Candidates among crystals of space group Pm for a wanted band gap

I looked for a band gap of 1.02 eV, within 0.10 eV, among 10 crystals of space group Pm. Each candidate was calculated in turn, using PBE in CP2K. The structures were relaxed with PBEsol before these calculations. The mean atomic mass is already known for every candidate. Here it is:

| candidate | mean atomic mass (u) |
|---|---|
| Rb2Se2SN2O3 | 43.69 |
| Hf3Nb2Cr3N8 | 61.83 |
| Si2GeSnO8 | 31.29 |
| Pd5Pt3Si7Ge | 86.66 |
| VPdSiGe | 64.52 |
| Zr2HfSiO8 | 43.08 |
| Pt4Si3Ge | 117.15 |
| YAlN2 | 35.98 |
| Hf2TaCN2 | 96.33 |
| BaSr2PbHF7 | 54.48 |

I chose by mean atomic mass. In earlier results for crystals of space group Pm, crystals with a higher mean atomic mass mostly have a smaller band gap.

First up was Pd5Pt3Si7Ge. The result was 0.00 eV. Too low. Next was VPdSiGe, with a lower mean atomic mass of 64.52 u. The result was 0.00 eV. The value was too low, so the next candidate needed a lower mean atomic mass. Rb2Se2SN2O3 has 43.69 u. Its result was 1.08 eV. This one fits, so I stopped here.